# Finding the pressure that gives MoP (WC type) a chosen Fermi velocity

We want to find the pressure at which MoP (WC type) has a Fermi velocity of 6.42 ×10⁵ m/s, give or take 0.02 ×10⁵ m/s. To do so, we run calculations with PBEsol in GPAW. The calculations can only be carried out at a fixed set of settings, namely 0, 2.5, 5 and 10 GPa.

At 0 GPa, the starting point, the result is 6.20 ×10⁵ m/s. The first run already used a setting at one end of the available range, and its result came out too low. That leaves only settings on one side to try, so the next run uses 5 GPa. It gives 6.42 ×10⁵ m/s. The value now falls within the accepted range around the target, so the search is complete after two runs.